This section describes a search among 16 crystals that contain scandium for one whose density equals 4.595 g/cm³, within 0.100 g/cm³. Each candidate is calculated individually with MACE-MPA-0+D3(BJ) in MACE.

The table below gives the known mean atomic mass of every candidate.

```
candidate          mean atomic mass (u)
CsScHf2O6 (Amm2)                   63.1
YScInN3 (P3m1)                     48.5
Sc2AlInO6 (P-6m2)                  32.8
ScAgPt3O8 (R3m)                    66.6
Sc2TaNbO8 (Immm)                   41.0
ScAlN2 (R-3m)                      25.0
LuScSi2O7 (C2)                     35.3
La2ScAlO6 (I4/m)                   44.6
LaScO3 (P-3m1)                     46.4
BaSc2TiO6 (R32)                    37.1
La2YScO6 (P3m1)                    50.8
YScNb2O8 (P2)                      37.3
ScVAs2Br2 (Pm)                     67.6
ScZnInO4 (R3m)                     41.3
Sc2TaNbO8 (P2)                     41.0
ScAl2InN4 (P3m1)                   33.7
```

Previous calculations on crystals that contain scandium show a tendency for the density to be higher when the mean atomic mass is higher. This tendency informs the choice of the next candidate.

Sc2TaNbO8 (Immm) is taken as the first candidate. The calculated density is 5.657 g/cm³. The value lies above the target. The search therefore moves to Sc2AlInO6, whose mean atomic mass of 32.8 u is lower, and obtains 4.596 g/cm³. This crystal meets the criterion, and no further candidates need to be examined.